Target: a formation energy of −1.21 eV/atom for Ge2N2O (Cmc2_1), within 0.04 eV/atom, set by share of Ge replaced by Si. Runs use r2SCAN in GPAW 26.7.0. The accessible settings are limited to 25, 50, 75 and 100 %.

First run: 25 %, with −0.91 eV/atom. With the first run at an extreme setting giving too high a value, the search can continue on one side only. It continues with 50 %, which gives −1.20 eV/atom. The result is within the tolerance, so the search stops here, after two runs.